**Selecting from crystals that contain magnesium by minimum direct gap**

Among 10 crystals that contain magnesium, we look for a minimum direct gap of 1.238 eV within 0.100 eV, computing each candidate with PBEsol in SIESTA 5.4.2. The structures come from a prior relaxation with r2SCAN.

The following table gives the known mean atomic mass of each candidate:

```json
[
  {"candidate": "LaMgAlO4 (Aem2)", "mean atomic mass (u)": 36.31},
  {"candidate": "Mg4TiSiO8 (P3m1)", "mean atomic mass (u)": 21.51},
  {"candidate": "Lu2MgO4 (I4/mmm)", "mean atomic mass (u)": 62.61},
  {"candidate": "LuMgCuAs2 (P3m1)", "mean atomic mass (u)": 82.53},
  {"candidate": "Mg2ZrHfO6 (P4/mmm)", "mean atomic mass (u)": 41.43},
  {"candidate": "Mg4Ta2O9 (P-3c1)", "mean atomic mass (u)": 40.21},
  {"candidate": "MgMoN2 (P6_3/mmc)", "mean atomic mass (u)": 37.07},
  {"candidate": "BaMgC2O6 (R-3m)", "mean atomic mass (u)": 28.17},
  {"candidate": "Y4MgZnS8 (F-43m)", "mean atomic mass (u)": 50.13},
  {"candidate": "MgSiO3 (Imm2)", "mean atomic mass (u)": 20.08}
]
```

Among crystals that contain magnesium, a higher mean atomic mass has mostly gone together with a smaller minimum direct gap in earlier results, and the search makes use of this. We begin with BaMgC2O6 and find 4.126 eV. To lower the result, we pick Lu2MgO4, whose mean atomic mass is higher at 62.61 u. The calculation gives 3.284 eV. This is too high, so we take a crystal with a higher mean atomic mass next: LuMgCuAs2, whose mean atomic mass is 82.53 u. It gives 1.175 eV. The result lies within the tolerance. We take this crystal as the answer and end the search.